## Matching a target band gap within crystals that contain mercury

Among 11 crystals that contain mercury we look for a crystal whose band gap is 1.1 eV to within 0.1 eV. Each candidate is calculated separately with r2SCAN, using GPAW. The formation energy of each candidate is known from earlier calculations and is listed below.

| candidate | structure | formation energy (eV/atom) |
|---|---|---|
| Al2Hg3S6 | R3 | -0.70 |
| Zn3HgTe2S2 | P3m1 | -0.54 |
| ZnCd2HgSe4 | P3m1 | -0.64 |
| Zn2CdHg3Se6 | P3m1 | -0.51 |
| ZnCdHgS3 | Cm | -0.68 |
| Hg6Te5Se | Cmmm | -0.08 |
| MgBeHgS3 | P3m1 | -0.93 |
| CuAgHgSnSe4 | Ama2 | -0.26 |
| Mg2BeCd2HgSe6 | Pm | -0.90 |
| MgHgBi | P4/nmm | -0.10 |
| Hg2Pb2TeSe3 | Fmm2 | -0.29 |

For crystals that contain mercury, earlier results suggest that a higher formation energy usually comes with a smaller band gap, so the choice follows that trend.

1. The search begins with CuAgHgSnSe4, and the result is 0.0 eV.
2. A candidate with a lower formation energy should bring the value up. The next one is ZnCdHgS3, whose formation energy is -0.68 eV/atom, and it gives 1.1 eV.

This crystal is the one sought, and the search ends.